**Memo: which of the crystals of space group I-4m2 meets the wanted band gap**

This memo covers a search through 10 crystals of space group I-4m2 for a band gap of 0.26 eV, with a tolerance of 0.06 eV. I run PBEsol calculations in SIESTA on one candidate at a time.

The candidates and their formation energies, taken from earlier calculations, are listed below.

| candidate | formation energy (eV/atom) |
|---|---|
| SnBi2Te4 | -0.1104 |
| LaNb2InO7 | -2.7411 |
| InGeBiTe4 | -0.0699 |
| PbBi2Te4 | -0.1144 |
| KLiZnS2 | -1.1845 |
| GaIn4As2P3 | -0.2144 |
| AlGa2As2P | -0.3804 |
| GaIn4Bi3As2 | -0.0088 |
| GeBi2Te4 | -0.0386 |
| Al3AsP2 | -0.5273 |

Earlier results for crystals of space group I-4m2 show that those with a higher formation energy mostly have a smaller band gap. This relation guides the choice among the candidates.

Starting with KLiZnS2, I obtain a band gap of 2.52 eV.

Since the result is above the target, I picked a crystal with a higher formation energy: GaIn4Bi3As2, at -0.0088 eV/atom. It gives 0.00 eV.

A straight line through the last two points gives a target formation energy of roughly -0.1301 eV/atom. Among those left, PbBi2Te4 is closest at -0.1144 eV/atom, and its result is 0.00 eV.

That is too low, so the next candidate should have a lower formation energy. I chose AlGa2As2P, whose formation energy is -0.3804 eV/atom. It gives 1.38 eV.

The straight line through the last two results meets the target near a formation energy of -0.1645 eV/atom, so I ran GaIn4As2P3, whose formation energy of -0.2144 eV/atom is the closest left. It gives 0.31 eV.

That is within tolerance of the target, so this is the crystal the search was for.